The aim here is to find which of 12 films with (10-10) faces that contain sulfur has an ionisation energy of 5.53 eV within 0.08 eV, calculating the ionisation energy with PBEsol in the unnamed code for one candidate at a time.

Earlier calculations give the band gap of every candidate, and these values are collected in the following table.

```
candidate             crystal structure                   film  band gap (eV)
Al2S3(10-10)                       R-3c                  7.0 Å          2.160
Si5S2O8(10-10)                        –  7 Å, S at the surface          1.375
Pb2SeS(10-10)                      R-3m                  3.7 Å          0.548
PbSnS2(10-10)                      R-3m                  5.9 Å          0.451
ZnHgS2(10-10)                    P6_3mc                  6.8 Å          0.960
Zn2CdHg3Se3S3(10-10)               P31m                 12.4 Å          0.986
K2HfSb2S6(10-10)                    P-3                 17.6 Å          1.572
CdS(10-10)                     wurtzite                 10.7 Å          1.434
Mg2SnS3(10-10)                    P-3m1                  6.6 Å          1.811
Sn3Te2S(10-10)                    P-3m1                  7.5 Å          0.474
MgCd5SeS5(10-10)                   P31m                  6.2 Å          2.168
In2S3(10-10)                       R-3c                  5.7 Å          1.895
```

Since earlier results for films with (10-10) faces that contain sulfur mostly pair a larger band gap with a higher ionisation energy, candidates were chosen with this in mind.

1. The first candidate is In2S3(10-10), whose ionisation energy comes out as 6.47 eV.
2. The value is too high, which points to a crystal with a smaller band gap, and Si5S2O8(10-10), whose band gap is 1.375 eV, yields 6.58 eV.
3. The value for Si5S2O8(10-10) runs counter to the rule of thumb and moves away from the target, so the band gap alone does not settle the matter, and the search continues. Since the result lies above the target, the next candidate has a smaller band gap. It is Pb2SeS(10-10), at 0.548 eV, and it gives 4.37 eV.
4. Drawing a straight line through the last two points gives a band gap of roughly 0.982 eV for the target, and the nearest remaining candidate, Zn2CdHg3Se3S3(10-10) (0.986 eV), yields 5.69 eV.
5. A linear estimate from the two latest results places the target near a band gap of 0.933 eV, so ZnHgS2(10-10), whose band gap of 0.960 eV is the closest among those remaining, is next. It gives 5.54 eV.

This crystal meets the target within the tolerance and ends the search.